### Finding a crystal with a set elastic constant C11 among crystals of space group R3m that contain nitrogen

We have 13 crystals of space group R3m that contain nitrogen and want one with an elastic constant C11 of 351.1 GPa, allowing 10.0 GPa. Calculations with PET-OMAD-S in UPET are made for one candidate at a time.

The formation energy of each candidate is known from earlier calculations and is listed below.

```
candidate    formation energy (eV/atom)
ZrHfTi2N4                       -1.9301
Ga4In3N7                        -0.2800
Ga2In3N5                        -0.1797
Ga2In2AsN3                      -0.1066
Sc3GaIn3N7                      -0.8272
LiCSN                           -0.3363
AlBPN                           -0.8120
Sc2Al2GaN5                      -1.3232
Zr2Nb2MoN5                      -1.3033
AlInB2N4                        -0.4861
Sc3GaInN5                       -1.2278
Ti3Ta2Nb2N7                     -1.4990
YSc3InN5                        -1.5636
```

To choose the next candidate, we use a trend seen in earlier results for crystals of space group R3m that contain nitrogen: where the formation energy is higher, the elastic constant C11 is mostly lower.

We begin with Ti3Ta2Nb2N7, for which the calculation gives 450.6 GPa. Since we are above the target, we choose a crystal with a higher formation energy. Sc3GaIn3N7, at -0.8272 eV/atom, gives 351.7 GPa. This value is within the tolerance, so this crystal is the one we wanted.